The task is to find, among 11 crystals that contain nitrogen, a crystal with a mean nearest-neighbour distance of 1.730 Å, within 0.020 Å. We calculate the mean nearest-neighbour distance for one candidate after another, with HSE06 in VASP 6.6.1.

Below, the candidates are listed with their mean atomic mass, which we know beforehand.

```
candidate     structure  mean atomic mass (u)
Si3N4              P31c                    20
YSc2InN4           P4mm                    44
Zn2AlPN4            I-4                    31
SiSn5N8              Pm                    52
GaAlN2             P3m1                    31
GaN            wurtzite                    42
AlIn2Si3C3N3       P31m                    35
ZnSiN2           Pna2_1                    30
Al6AsN5            P31m                    26
B2PN              P-4m2                    17
ZnSnN2             R-3m                    53
```

In earlier results for crystals that contain nitrogen, crystals whose mean atomic mass is higher mostly have a mean nearest-neighbour distance that is larger. This gives us a reasonable order in which to try the candidates.

1. For GaN, the first crystal we calculate, the mean nearest-neighbour distance is 1.946 Å.
2. That lies above the target, so we look for a lower mean atomic mass. The choice is Al6AsN5, whose mean atomic mass is 26 u, and the result is 1.934 Å.
3. The result is above the target. We therefore choose a candidate with a lower mean atomic mass, namely B2PN at 17 u, and obtain 1.727 Å.

This is close enough to the target, so we have found the crystal in question.